## Screening crystals of three elements by Debye temperature

The task is to identify which of 11 crystals of three elements has a Debye temperature within 10.0 K of 430.1 K, calculating the Debye temperature with PBEsol in Quantum ESPRESSO 7.5 for one candidate at a time. Earlier calculations already provide the volume per atom for each candidate. These values are:

```
candidate  structure  volume per atom (Å³)
Zn3CdO4        Pm-3m                 10.70
YNbO4           P2/c                 12.03
Ba2HN           R-3m                 23.22
Ca3SeS2        P-6m2                 23.47
Li2AlPd        F-43m                 13.74
BaWO4         I4_1/a                 16.56
Sc3Rh2Ru       P-3m1                 16.02
TiNbH4        P4/mmm                  7.33
Pb4SeS3        Pm-3m                 26.41
SnSiO4        C222_1                 16.13
Rb2HgO2       I4/mmm                 23.95
```

The search draws on a trend seen earlier for crystals of three elements: a larger volume per atom mostly comes with a lower Debye temperature. The search begins with Pb4SeS3, which gives 222.0 K. Below target, so the search moves to Sc3Rh2Ru, with a smaller volume per atom (16.02 Å³), and obtains 398.8 K. A straight line through the last two results puts the target at a volume per atom of about 14.18 Å³. Of the remaining crystals, Li2AlPd comes nearest (13.74 Å³) and gives 381.9 K. For Li2AlPd, the rule of thumb fails: the result moved away from the target. The volume per atom alone does not settle the matter, so the search goes on. Since the value is below the target, the next candidate has a smaller volume per atom: Zn3CdO4 at 10.70 Å³, giving 434.9 K. This value matches the target of 430.1 K within the tolerance, so the search ends with this crystal.